Tuning the density of HfSiO4 (P-6m2) by biaxial strain in the (10-10) plane

The aim was to find the biaxial strain in the (10-10) plane at which HfSiO4 (P-6m2) has a density of 3.263 g/cm³, to within 0.004 g/cm³, using PBEsol calculations in CP2K. Calculations are available only at -2, -1, 0, +1 and +2 %, so the answer is limited to these settings.

A first calculation at +2 % yields 3.234 g/cm³. Given that stretching a crystal usually lowers its density, a value that is too low points toward 0 %, and the run there gave 3.276 g/cm³. A linear estimate from the last two runs points to about +0.6 %. We used +1 %, as near to this as possible, and found 3.255 g/cm³. Since the target of 3.263 g/cm³ lies between the results for 0 % and +1 %, which are neighbours among the available settings, and neither is within the tolerance, the search finds no suitable setting. The best is +1 % with 3.255 g/cm³. A straight line through both results meets the target near +0.6 %.